Sought: the biaxial strain in the (001) plane at which BaZr2PbO6 (Pmm2) has a density of 7.414 g/cm³, within 0.020 g/cm³. Calculations with LDA in Quantum ESPRESSO. The available settings are limited to -3, -1.5, 0, +1.5 and +3 %.

Run 1 at 0 %: 7.291 g/cm³. As stretching a crystal usually lowers its density, a value that is too low points to -3 %. That run gives 7.496 g/cm³.

By a straight line through the last two runs, the target lies at about -1.8 %. Run at -1.5 %, the nearest available: 7.414 g/cm³. The search is complete after three runs, as this result lies within tolerance.

Runs in chronological order:

\begin{tabular}{lr}
\hline
strain (\%) & density (g/cm³) \\
\hline
0 & 7.291 \\
-3 & 7.496 \\
-1.5 & 7.414 \\
\hline
\end{tabular}